**Hg4Sn2TeS5 (P3m1) and pressure: a step-by-step search for a wanted volume per atom**

Our question is at what pressure the volume per atom of Hg4Sn2TeS5 (P3m1) reaches 23.135 Å³, allowing a tolerance of 0.040 Å³. To answer it, we run calculations with MACE-MPA-0 in MACE. Only 0, 0.5, 1 and 2 GPa are available as settings for the runs, and any answer must be chosen from among them.

Our first calculation, at 0 GPa, yields 23.867 Å³. Since the result so far is too high and since pressure lowers the volume per atom, the sensible next step is 1 GPa. Running it gives 23.483 Å³. A straight line through the last two runs reaches the target at about 1.91 GPa. The nearest setting available is 2 GPa, and it gives 23.131 Å³. The result lies within the tolerance, which means the search is finished. Reaching 23.135 Å³ took three runs.